I used SG4 in VASP to find which of 12 crystals that contain copper reaches a density of 9.4 g/cm³. The tolerance was 0.3 g/cm³, and each run covered one candidate.

Each candidate's mean atomic mass is already available. I list them below.

```
candidate    structure  mean atomic mass (u)
InCuSe2          I-42d                    84
CuAgAuSn          Pmmm                   122
Al2CuAgTe4         I-4                    92
CuAgSi4P6           Cm                    39
CuPd         CsCl type                    85
Cu2SiS3         Cmc2_1                    42
CaCu2O3           Pmmn                    36
CoCuAgSn          Pmmm                    87
AlCuPd2         P4/mmm                    76
ZnCu2GeTe4        Ama2                    97
CuAgHgSnSe4        I-4                   101
CuAgPdSn          Pmmm                    99
```

Among crystals that contain copper, a higher mean atomic mass mostly goes with a higher density. That is what earlier results show. It guided my choice here.

1. CaCu2O3 came first. Its density is 4.9 g/cm³.
2. Too low, so I picked AlCuPd2, whose mean atomic mass is higher at 76 u. Its result is 9.4 g/cm³.

That settles it, after two runs in total.